### Search over share of Cd replaced by Zn for a target mean nearest-neighbour distance of K2Cd2O3 (P2_1/c)

The aim was to find the share of Cd replaced by Zn at which the mean nearest-neighbour distance of K2Cd2O3 (P2_1/c) reached 2.333 Å, within 0.009 Å. This was determined by calculations with PBE+D3(BJ) in CP2K. No settings other than 0, 25, 50, 75 and 100 % could be used for the runs.

At 50 %, the initial calculation yielded 2.201 Å. The result fell short of the target. With only one run, the direction of change was not yet known, so a further run was made at 100 %, which gave 2.151 Å.

The change had been in the wrong direction, so a run at 25 %, on the other side, followed and gave 2.252 Å. The direction of the last step was correct, but the target had not yet been reached. A run at 0 % gave 2.329 Å. As this was within the tolerance, the search stopped at that point.